## Looking for the strain along [010] under uniaxial stress that gives Si4SnC5 (Cm) the wanted volume per atom

Looking for the strain along [010] under uniaxial stress that puts the volume per atom of Si4SnC5 (Cm) at 11.24 Å³ to within 0.01 Å³, using PBEsol calculations in the unnamed plane-wave code. The available settings are limited to -1, -0.5, 0, +0.5 and +1 %, and the answer must be sought among these.

We started at 0 % and got 11.29 Å³.

With the value too high and knowing that stretching a crystal usually gives it more volume, we step over to -0.5 %. That run gives 11.25 Å³.

That is within the tolerance, so the search stops here after two runs.